### Which of the crystals of four elements meets a target minimum direct gap

Calculations with optB88-vdW in SIESTA 5.4.2 search 15 crystals of four elements for a minimum direct gap of 1.545 eV, within 0.100 eV, one candidate at a time.

Earlier calculations give the volume per atom of each candidate, as the table below lists.

```
candidate,structure,volume per atom (Å³)
Ga3InAsP3,Cm,23.3
LaAl2BiO6,R32,11.2
Ba2ZrSnO6,Fm-3m,14.9
LiYH2F2,R3m,12.7
KAlMo2O8,P-3m1,15.7
ZrHgCO,P3m1,17.5
Mg3HgSeS3,P3m1,25.1
La2BeP2Te,P-6m2,32.1
Sr2NbAlO6,Fm-3m,12.1
CaMgBiF,P4/nmm,22.5
MgHgHF3,Cmcm,13.1
La2MgP2Te,P-6m2,34.5
Ba2ZrTiO6,P4/mmm,14.0
LiLuH2F2,R3m,12.1
Zn2CdSnO4,Pm,13.9
```

The choice follows a trend from earlier results for crystals of four elements: those with a larger volume per atom mostly have a smaller minimum direct gap.

The search starts with LaAl2BiO6, whose minimum direct gap comes out at 2.701 eV. Since the value is too high, the search moves to KAlMo2O8, whose volume per atom is larger at 15.7 Å³. Its result is 3.685 eV. Contrary to the rule of thumb, KAlMo2O8 takes the result further from the target. The volume per atom evidently does not decide everything, and we continue. To bring the result down, the next candidate is La2BeP2Te, whose volume per atom of 32.1 Å³ is larger. It gives 1.709 eV. The last two results, joined by a straight line, reach the target at a volume per atom of about 33.5 Å³. Next comes La2MgP2Te, the closest left at 34.5 Å³, which gives 1.520 eV. This crystal fits the target of 1.545 eV, and the search concludes after four runs in total.